Finding the biaxial strain in the (001) plane that gives FeCoAs2 (Pmn2_1) the strain normal to the plane we want

Suppose we want the strain normal to the plane of FeCoAs2 (Pmn2_1) to be -1.2 %, give or take 0.2 %. What biaxial strain in the (001) plane is needed? Calculations with PET-OMAD-S, using UPET, will tell us. Runs are possible at -2.4, -1.2, +1.2 and +2.4 %, and at no other settings in between or beyond these.

A first run at -1.2 % returns 1.2 %. So far the value is too high. Since a crystal that is stretched in a plane usually gets thinner across it, the next setting to try is +1.2 %, which gives -1.1 %. This is near enough to -1.2 %, so we stop after two runs.